Search over the pressure for a specified mean nearest-neighbour distance in Rb (bcc)

For Rb (bcc), we look for the pressure giving a mean nearest-neighbour distance of 3.977 Å, accepting results within 0.050 Å. The calculations use PET-OMAD-S in UPET. No intermediate settings are available, as runs are limited to 0, 2, 4, 6 and 8 GPa.

At 0 GPa, the initial run yields 4.788 Å. At this point the result is too high. It is known that pressure usually brings the atoms closer together, so the search moves to 2 GPa, obtaining 4.232 Å. The step was not large enough. Going on to 4 GPa gives 3.972 Å. With this value inside the tolerance, the workflow finishes. By interpolation, the setting giving exactly 3.977 Å is about 3.96 GPa.